## Finding a crystal with a given change in volume per atom among point defects in crystals that contain tungsten

The task is to find, among 14 point defects in crystals that contain tungsten, one with a change in volume per atom of 0.430 % to within 0.100 %. I run MACE-MPA-0+D3(BJ) in MACE 0.3.16 for one candidate after another.

I list below the known distance to the site's neighbours of the candidates, as obtained in earlier calculations.

| candidate | crystal structure | defect | mean distance to neighbours (Å) |
|---|---|---|---|
| W4Se5S3 | P3m1 | Bi-doped, cell of 36 atoms | 2.831 |
| W3MoS8 | P-6m2 | Sb-doped, cell of 36 atoms | 2.765 |
| WMo2Si6 | C222 | 4.17% Al | 2.617 |
| WMoS4 | P-6m2 | P-doped, cell of 24 atoms | 2.413 |
| WTeS | P-6m2 | Bi-doped, cell of 24 atoms | 2.867 |
| WMoSe3S | P3m1 | In-doped, cell of 24 atoms | 2.655 |
| W4TeSe7 | Pm | 12.5% Bi | 2.838 |
| WMoSe2S2 | P-6m2 | Nb-doped, cell of 24 atoms | 2.457 |
| WMoTeSe3 | P3m1 | In-doped, cell of 24 atoms | 2.803 |
| WMoTeS3 | P3m1 | Nb-doped, −1.5% biaxial strain in the (0001) plane, cell of 24 atoms | 2.596 |
| SrWO4 | I4_1/a | 12.5% N | 1.828 |
| CaWO4 | I4_1/a | Ti-doped, cell of 24 atoms | 1.882 |
| WSe2 | P6_3/mmc | Sb-doped, cell of 24 atoms | 2.695 |
| WMo2S6 | Cm | Bi-doped, cell of 27 atoms | 2.661 |

Earlier results for point defects in crystals that contain tungsten show that those with a larger distance to the site's neighbours mostly have a larger change in volume per atom. I use this to choose the next candidate.

I start with SrWO4 with 12.5% N, which gives -0.071 %. The result is below the target. Next is Ti-doped CaWO4, with a larger distance to the site's neighbours of 1.882 Å, which gives -3.938 %. The rule of thumb fails for Ti-doped CaWO4: its result is further from the target. So the distance to the site's neighbours does not settle it, and I keep searching. The next candidate, In-doped WMoSe3S, has a larger distance to the site's neighbours of 2.655 Å, chosen because the last result was too low. Its result is 2.297 %. Linear estimate from the last two runs: a distance to the site's neighbours of about 2.424 Å. Of those left, P-doped WMoS4 (2.413 Å) is nearest and gives -0.474 %. From the last two results, a linear estimate puts the target at a distance to the site's neighbours of about 2.492 Å. Among the remaining crystals, Nb-doped WMoSe2S2 is closest with 2.457 Å. It gives 0.449 %. This crystal meets the target, and I end the search.